## Which of the crystals of three elements has the wanted volume per atom

The aim is to find, among 9 crystals of three elements, one with a volume per atom of 9.3 Å³, within a tolerance of 0.8 Å³. The calculations use PBEsol in VASP 6.6.1 and are done one candidate at a time. The mean atomic mass of each candidate is already known and is listed below.

| candidate | mean atomic mass (u) |
|---|---|
| Al2CuPt (P3m1) | 78 |
| In3CoAu2 (P3m1) | 133 |
| CoNiPd2 (P3m1) | 83 |
| Ca3GeP (Pm-3m) | 45 |
| MgCuSb (P6_3/mmc) | 70 |
| MgZn3O4 (Cmmm) | 36 |
| CdSnSb2 (P3m1) | 119 |
| AlBiN2 (P4/mmm) | 66 |
| Ti2MoN3 (I4/mmm) | 39 |

The choice is guided by what earlier results show for crystals of three elements: where the mean atomic mass is higher, the volume per atom is mostly larger as well.

Starting with CoNiPd2, we obtain 12.7 Å³. Since the result exceeds the target, the next choice is MgCuSb, whose mean atomic mass of 70 u is lower. It yields 20.0 Å³. This did not go as the rule of thumb suggested: MgCuSb is further from the target. The mean atomic mass is only part of the picture, so we continue. Since the result exceeds the target, the next choice is MgZn3O4, whose mean atomic mass of 36 u is lower. It yields 9.7 Å³. This crystal is the one the search was for. It took three runs to find it.